### On the strain along [100] under uniaxial stress required for a chosen volume per atom in Ni2Cu3 (C2/m)

The aim is to find the strain along [100] under uniaxial stress at which Ni2Cu3 (C2/m) has a volume per atom of 11.415 Å³, to within 0.008 Å³. Each run uses EAM in LAMMPS. Only the settings -3, -2, -1 and 0 % can be computed.

A first calculation at -2 % yields 11.464 Å³.

The value so far is too high. Since stretching a crystal usually gives it more volume, the next setting is -3 %. It gives 11.418 Å³. The target was 11.415 Å³. This result is within the tolerance, so no further run is needed.